This search determines which of 12 crystals that contain phosphorus reaches a maximum zone-centre phonon frequency without LO shift of 243.3 cm⁻¹ within 10.0 cm⁻¹. The maximum zone-centre phonon frequency without LO shift is obtained with PET-MAD-S 1.6 in UPET, for one candidate per run. The candidates and their mean nearest-neighbour distance, as obtained in earlier calculations:

| candidate | structure | mean nearest-neighbour distance (Å) |
|---|---|---|
| SrIn2P2 | P6_3/mmc | 2.730 |
| Ga5Sb4P | I-4 | 2.519 |
| RbWP2F | P4/mmm | 2.491 |
| GaIn2P3 | I-4m2 | 2.470 |
| Al2BAsP2 | Imm2 | 2.234 |
| Al4PN3 | P-43m | 1.992 |
| In2AsP | C2 | 2.582 |
| Na3P | P6_3/mmc | 2.873 |
| InSiP | R3m | 2.420 |
| Al2InAsP2 | Imm2 | 2.428 |
| Hg2PCl | P3m1 | 2.545 |
| Al2AsP | R3m | 2.396 |

In earlier results for crystals that contain phosphorus, crystals with a larger mean nearest-neighbour distance mostly had a lower maximum zone-centre phonon frequency without LO shift, and this is used to direct the search.

Starting with Hg2PCl, the calculation yields a maximum zone-centre phonon frequency without LO shift of 301.1 cm⁻¹. To lower the result, In2AsP is chosen, whose mean nearest-neighbour distance is larger (2.582 Å). Its value is 309.3 cm⁻¹. The outcome for In2AsP does not follow the rule of thumb, so mean nearest-neighbour distance cannot be the only relevant quantity. The search continues with the remaining candidates. Since the value exceeds the target, the search moves to a larger mean nearest-neighbour distance. SrIn2P2, at 2.730 Å, gives 283.0 cm⁻¹. Above target. Selecting a larger mean nearest-neighbour distance: Na3P, mean nearest-neighbour distance 2.873 Å, result 241.4 cm⁻¹. With 241.4 cm⁻¹, Na3P fulfils the condition, and the search ends after four runs.